# Selection of a crystal by formation energy from crystals that contain titanium

Among 10 crystals that contain titanium, one with a formation energy of −2.8385 eV/atom, within 0.1000 eV/atom, was sought. Candidates were calculated one after another with PBE in GPAW.

Known values of the mean atomic mass for the candidates were as follows.

| candidate | structure | mean atomic mass (u) |
|---|---|---|
| Ti4AlMo2Sn | R-3m | 66.1 |
| Ti3Sn3S2O2 | C2 | 59.6 |
| TiCo4Ge | P-6m2 | 59.4 |
| TiRe7 | P2/m | 168.9 |
| CsYTi2O6 | P4/mmm | 41.4 |
| TiSi3O8 | P3m1 | 21.7 |
| YTi3O6 | R3 | 32.9 |
| Ti4Ni3PtSi4 | P-43m | 56.2 |
| TiNbSi4 | Amm2 | 42.2 |
| Zr2HfTiS8 | I-42m | 55.4 |

Among crystals that contain titanium, a higher mean atomic mass had mostly gone with a higher formation energy in earlier results. The search used this as a guide, within crystals that contain titanium only. For TiCo4Ge, the first candidate, the result was −0.1196 eV/atom. The result lay above the target. The next candidate, TiSi3O8, had a lower mean atomic mass (21.7 u) and gave −2.7394 eV/atom. With this result inside the tolerance, the crystal was identified and no further candidates were examined. The search used two runs.